Which of 9 films with (11-20) faces had an electron affinity of 3.051 eV, within 0.070 eV? The electron affinity was calculated for one candidate at a time with PBE0@PBE in GPAW 26.7.0. All crystal structures had been relaxed beforehand using PBEsol. The table below shows the band gap for every candidate, taken from earlier calculations.

| candidate | crystal structure | film | band gap (eV) |
|---|---|---|---|
| Al2AsP(11-20) | R3m | 3.9 Å | 3.5 |
| Cd2TeSe(11-20) | P3m1 | 8.9 Å | 2.9 |
| ZnHgSeS(11-20) | R3m | 8.1 Å | 2.8 |
| Al2GaAs2P(11-20) | P3m1 | 7.9 Å | 2.4 |
| Ca2BrCl3(11-20) | P-6m2 | 7.1 Å | 6.2 |
| Li4PCl(11-20) | R-3m | 8.4 Å | 2.8 |
| Be2CdHgS4(11-20) | P3m1 | 9.3 Å | 3.3 |
| Si(11-20) | P6_3/mmc | 7.7 Å, H-capped | 3.0 |
| TlBiTeSe(11-20) | R3m | 6.5 Å | 1.3 |

Previous calculations on films with (11-20) faces had shown a tendency for the electron affinity to be smaller when the band gap was larger. That tendency guided which candidate came next.

First came Be2CdHgS4(11-20), and its electron affinity turned out to be 3.347 eV.

That was too high, so the next candidate had a larger band gap: Al2AsP(11-20), with 3.5 eV. It gave 3.143 eV.

The value was too high, pointing to a larger band gap. The next candidate, Ca2BrCl3(11-20) with 6.2 eV, gave 1.446 eV.

Here the trail went cold. The wanted crystal, going by the results and the rule that had shaped the search, needed a band gap between 3.5 eV and 6.2 eV. Every candidate still waiting to be tried fell outside those bounds. Of all the crystals computed, Al2AsP(11-20)'s value of 3.143 eV had been the closest.